# AlN (wurtzite): finding the right biaxial strain in the (0001) plane for a target density

Task: tune the biaxial strain in the (0001) plane until AlN (wurtzite) has a density of 3.363 g/cm³, within 0.007 g/cm³. All runs are PET-OMAD-S+D3(BJ) in UPET 0.3.1. The available settings are limited to -1.5, -0.75, 0, +0.75 and +1.5 %, and the answer must be sought among these.

The first run, at 0 %, gives 3.311 g/cm³. The value so far is too low. Since stretching a crystal usually lowers its density, the next run uses -0.75 %, which gives 3.348 g/cm³. Still not there, though the direction is right. At -1.5 % we get 3.385 g/cm³. So the available settings skip over the target: -1.5 % and -0.75 % are adjacent, their results straddle 3.363 g/cm³, and both are outside the tolerance. Closest is -0.75 % at 3.348 g/cm³. Linear interpolation between them suggests about -1.05 %.